Which of 8 crystals that contain aluminium has a density of 4.3 g/cm³, within 0.2 g/cm³? The density is calculated with r2SCAN in the unnamed plane-wave code, one candidate at a time. Already available for all candidates is the mean atomic mass:

| candidate | structure | mean atomic mass (u) |
|---|---|---|
| TiAlWC | P-6m2 | 67.7 |
| Al2SbAs | Pmm2 | 62.7 |
| Hf2AlN | P6_3/mmc | 99.5 |
| ZnAlNO | Pca2_1 | 30.6 |
| Al2CoAg | Heusler | 55.2 |
| Al2B4AsP5 | Pmm2 | 27.2 |
| AlGa3Bi2As2 | Cmm2 | 100.5 |
| LiAlO2 | I-42d | 16.5 |

For crystals that contain aluminium, a higher mean atomic mass has mostly been found together with a higher density in earlier results. The next candidate was selected on this basis. The first candidate is Hf2AlN. Its density comes out as 10.6 g/cm³. This is too high, so a crystal with a lower mean atomic mass is taken next: Al2B4AsP5, with 27.2 u. It gives 3.1 g/cm³. The target corresponds, by a straight line through the two latest results, to a mean atomic mass of about 38.8 u. ZnAlNO is closest at 30.6 u. It gives 4.6 g/cm³. No untried candidate lies between 27.2 u and 30.6 u in mean atomic mass, which is the range indicated for the wanted crystal by the results and the search rule. The search was therefore stopped after three runs. Closest value recorded: 4.6 g/cm³, for ZnAlNO.